# Finding the share of O replaced by N that gives BaZrO3 (cubic perovskite) a chosen lattice parameter a

For BaZrO3 (cubic perovskite), the lattice parameter a depends on the share of O replaced by N. We look for the setting that gives 4.263 Å, within 0.001 Å, using SevenNet-l3i5 in SevenNet. Only a fixed set of settings can be run: 0, 4.76, 8.33 and 16.67 %.

At 16.67 %, the starting point, the value comes out as 4.282 Å. The first setting tried was the outermost one available. The value it produced was too high. Only one direction is left open. The next run uses 4.76 % and returns 4.263 Å. That value is near enough to the target, so we stop after two runs.